Which of 10 crystals with the Heusler structure that contain tin has a density of 5.440 g/cm³, within 0.200 g/cm³? We calculate the density for one candidate at a time, with r2SCAN in VASP. For each candidate, the table shows its known mean atomic mass.

\begin{tabular}{lr}
\hline
candidate & mean atomic mass (u) \\
\hline
FeRu2Sn & 94.2 \\
AgAu2Sn & 155.1 \\
Cu2AuSn & 110.7 \\
CoAu2Sn & 142.9 \\
TaRu2Sn & 125.4 \\
TiPd2Sn & 94.9 \\
CuAg2Sn & 99.5 \\
CuRh2Sn & 97.0 \\
Li2InSn & 61.9 \\
HfAu2Sn & 172.8 \\
\hline
\end{tabular}

For crystals with the Heusler structure that contain tin, earlier results point one way. When the mean atomic mass is higher, the density is mostly higher too. That helps decide which candidate to try.

1. The search begins with Cu2AuSn. The calculation gives 11.687 g/cm³.
2. Too high. Li2InSn has a lower mean atomic mass, namely 61.9 u, so it comes next. It gives 5.304 g/cm³.

That matches the target of 5.440 g/cm³. The search ends here, after two runs.